We seek the share of Mg replaced by Ca at which MgCl2 (CdI2 type) has a lattice parameter a of 3.964 Å, to within 0.020 Å. The lattice parameter a is calculated with PBE+D3(BJ) using the unnamed plane-wave code. Consider only 0, 25, 50, 75 and 100 %, since runs at any other setting are not possible here.

We begin at 50 % and obtain 3.849 Å.

The first value lies below the target. A second run at 75 % is needed to find the direction, and it yields 3.965 Å.

The tolerance is satisfied, and the search is complete.

Interpolated between the runs, the setting for exactly 3.964 Å is about 74.8 %.